**Finding a crystal with a chosen mean nearest-neighbour distance among crystals that contain oxygen**

The task is to find a crystal among 10 crystals that contain oxygen whose mean nearest-neighbour distance is 2.75 Å. A deviation of 0.02 Å is allowed. We calculate one candidate after another with CHGNet 0.3.0+D3(BJ) in the chgnet package. The following table gives the known mean atomic mass of every candidate.

```
candidate          mean atomic mass (u)
BaO (NiAs type)                    76.7
Ba2TiSnO6 (Fm-3m)                  53.7
ZrTiPb2O6 (P4mm)                   64.9
Mg2H2O3 (P-3m1)                    14.1
SnO2 (P6_3/mmc)                    50.2
LiV4BiO12 (P-1)                    34.0
Sc3Ga3WO12 (R3)                    37.9
PbZrO3 (Amm2)                      69.3
LaYO3 (P3m1)                       55.2
LiNbO3 (R-3)                       29.6
```

For crystals that contain oxygen, earlier results link two properties. A higher mean atomic mass mostly comes with a larger mean nearest-neighbour distance. We pick candidates with this in mind. The first calculation is for Mg2H2O3. It gives 1.45 Å. Too low. We move to a higher mean atomic mass and choose BaO (76.7 u). The result is 2.76 Å. This crystal meets the tolerance. The search ends after two runs.